We search 12 crystals that contain tantalum for one with a shear modulus of 105 GPa, within 5 GPa, and calculate each candidate in turn with PET-OMAD-S in UPET. We start from the formation energy of each candidate, which earlier calculations provide. These values appear in the table below.

```
candidate   structure  formation energy (eV/atom)
Ti2TaMo3         Cmmm                      -0.089
Ta3NbC4          Pmmm                      -0.676
TaIr           P4/mmm                      -0.598
Ta3NbN4            C2                      -1.294
Ti2TaNbAl4     I4/mmm                      -0.326
TiTaAg2         P-6m2                       0.183
TaCuSe3          Amm2                      -0.270
Ta4NbC5          C2/m                      -0.681
Ta2NbCN2         Amm2                      -0.986
Ta3GeSnC3         R3m                       0.391
TaNb4N5          R-3m                      -1.170
Ta3VW2C6          P-6                      -0.045
```

Earlier results for crystals that contain tantalum suggest a rule of thumb. If the formation energy is higher, the shear modulus is mostly lower, and this steers the search.

We begin with Ti2TaMo3 and obtain a shear modulus of 48 GPa. This is too low, so we move to a crystal with a lower formation energy: TaIr, with -0.598 eV/atom. It gives 107 GPa. The search therefore ends with this crystal as the one we are looking for.